## Locating the biaxial strain in the (001) plane that yields a desired refractive index for PbTiO3 (P4mm)

For PbTiO3 (P4mm), we vary the biaxial strain in the (001) plane until the refractive index matches 2.626 to within 0.007, calculated with PBEsol in VASP. Runs can be carried out only at -1.6, -0.8, 0, +0.8 and +1.6 %, with no intermediate settings.

The search begins at 0 %, with a result of 2.681.

The value is too high. To learn which way to move, a second run at +1.6 % is made, giving 2.734.

The last two results, joined by a straight line, meet the target at roughly -1.66 %. At -1.6 %, the nearest setting, the calculation yields 2.606.

From a straight line through the last two runs, the target lies near -1.10 %. Running at the nearest setting, -0.8 %, yields 2.642.

The target of 2.626 lies between the results for the neighbouring settings -1.6 % and -0.8 %, but neither is within the tolerance. The closest is -0.8 %, with 2.642. Linear interpolation between the two places the target at about -1.16 %.

For reference, each run is listed below in order of execution.

| strain (%) | long-wavelength refractive index |
|---|---|
| 0 | 2.681 |
| 1.6 | 2.734 |
| -1.6 | 2.606 |
| -0.8 | 2.642 |